For Mo3Ge (Pm-3n), the pressure is to be found at which the lattice parameter a equals 4.8512 Å to within 0.0020 Å. The question is answered by calculations with LDA, using VASP 6.6.1. No settings other than 0, 1.5, 3, 4.5 and 6 GPa were considered in the calculations.

The first run, at 0 GPa, gives 4.8862 Å. The next run used 3 GPa, which gave 4.8685 Å. This setting was chosen on the side indicated by physics, since pressure usually shortens the lattice parameters and the preceding value was too high. A straight line through the last two runs reaches the target at about 5.9 GPa. The nearest available setting is 6 GPa, which gives 4.8517 Å. The target 4.8512 Å is thereby reached within the tolerance, and no further runs were made.